## Which biaxial strain in the (100) plane puts the mean nearest-neighbour distance of TiSn3Se2S6 (C2) where I want it

Question for this entry: at which biaxial strain in the (100) plane does the mean nearest-neighbour distance of TiSn3Se2S6 (C2) come to 2.5050 Å (within 0.0002 Å)? I answer it with PBEsol runs in VASP. The settings open to me are -1.6, -0.8, 0, +0.8 and +1.6 %, and nothing else.

The first run, at +1.6 %, gives 2.5057 Å. The current value is too high, and stretching a crystal usually moves its atoms apart. That points me to +0.8 %, which came out at 2.5045 Å. Neither +0.8 % nor +1.6 % gets within tolerance of the target, although 2.5050 Å lies between their results and they are adjacent settings. I note +0.8 % as the closest, with 2.5045 Å. A straight line through both results crosses 2.5050 Å at about +1.13 %.